Among 8 crystals of space group P3m1, I wanted to find one with an effective electron mass of 0.17 mₑ, allowing 0.01 mₑ. Rather than calculating all of them, I computed the effective electron mass with rev-vdW-DF2 in CP2K for one candidate after another. The crystal structures used here had previously been relaxed with r2SCAN. For each candidate I already have the minimum direct gap from previous calculations, which the following table lists.

```
candidate  minimum direct gap (eV)
Sc5BN6                       1.925
SnC                          1.673
Al5BN6                       4.226
Zn3Te2Se                     0.419
Mg4SiGeO8                    3.999
SiC                          3.209
AlGa4BN6                     2.410
MgZnSeS                      1.774
```

To choose among the candidates, I rely on a trend seen in earlier results for crystals of space group P3m1: where the minimum direct gap is larger, the effective electron mass is mostly larger as well.

1. A first calculation, for Sc5BN6, gives 0.36 mₑ.
2. This is too high, so I turned to a crystal with a smaller minimum direct gap: Zn3Te2Se, whose minimum direct gap is 0.419 eV. It gives 0.08 mₑ.
3. Too low. The next choice is therefore SnC, with a larger minimum direct gap of 1.673 eV. Its result is 0.14 mₑ.
4. This is too low, so I turned to a crystal with a larger minimum direct gap: MgZnSeS, whose minimum direct gap is 1.774 eV. It gives 0.17 mₑ.

This is the crystal I was looking for, so the search ends here, after four runs.